The pressure at which SiGe2C (Pmm2) attains a given lattice parameter a

A search was made for the pressure at which the lattice parameter a of SiGe2C (Pmm2) equals 3.54 Å to within 0.01 Å, using PET-OMat-S as implemented in UPET 0.3.1. Only the settings 0, 2.5, 5 and 7.5 GPa can be examined, as the runs are restricted to these values.

The search begins at 5 GPa, where the value is 3.51 Å. It is known that pressure usually shortens the lattice parameters. As the result so far was too low, the search continued with 2.5 GPa, yielding 3.54 Å. That result falls within the tolerance, which brought the search to an end.